### On the biaxial strain in the (110) plane required for a chosen density in BaB6 (Pm-3m)

This study identifies, by calculation, the biaxial strain in the (110) plane required for the density of BaB6 (Pm-3m) to equal 4.67 g/cm³ within 0.01 g/cm³. All runs use PET-OMAD-S+D3(BJ) as implemented in UPET 0.3.1. Runs are available exclusively at -3.6, -2.4, -1.2 and 0 %, and no intermediate settings were examined.

An initial run at 0 % yields 4.48 g/cm³.
The present value is too low. Because stretching a crystal usually lowers its density, the appropriate next setting is -1.2 %, and this yields 4.57 g/cm³.
A linear estimate from the two latest runs gives approximately -2.5 %. Running at the nearest available setting, -2.4 %, yields 4.67 g/cm³.
Agreement with 4.67 g/cm³ is thus achieved within the tolerance, concluding the search after three runs.